## Selection of a crystal with a prescribed minimum direct gap from crystals of space group P3m1

The question considered is which of 14 crystals of space group P3m1 reaches a minimum direct gap of 2.044 eV, with a tolerance of 0.100 eV. The minimum direct gap is computed candidate by candidate, with GLLB-SC in GPAW 26.7.0. Before the present calculations, each structure was relaxed with HSE06.

The candidates and their known mean atomic mass are as follows.

| candidate | mean atomic mass (u) |
|---|---|
| ScBN2 | 20.95 |
| ZnHgPbSe3 | 118.35 |
| MgCdS2 | 50.21 |
| AlGa2N3 | 34.74 |
| ZnCdPbSe3 | 103.65 |
| GaBN2 | 27.14 |
| MgZnPbSe3 | 88.97 |
| SiGe | 50.36 |
| SiC | 20.05 |
| ZnBePbSe3 | 86.42 |
| AlInAs2 | 72.91 |
| GaInP2 | 61.62 |
| AgGaS2 | 60.43 |
| ZnSnPbSe3 | 104.70 |

Earlier results for crystals of space group P3m1 show that those with a higher mean atomic mass mostly have a smaller minimum direct gap. This guides the choice of the next candidate. Calculated first, GaBN2 has a minimum direct gap of 5.114 eV. To bring the result down, a crystal with a higher mean atomic mass is chosen, namely ZnCdPbSe3 at 103.65 u, and it yields 2.213 eV. The straight line through the two most recent results reaches the target at a mean atomic mass of about 108.11 u. ZnSnPbSe3, whose mean atomic mass of 104.70 u is nearest, yields 2.039 eV. With this result the target of 2.044 eV is met within the tolerance, and this crystal is therefore the answer.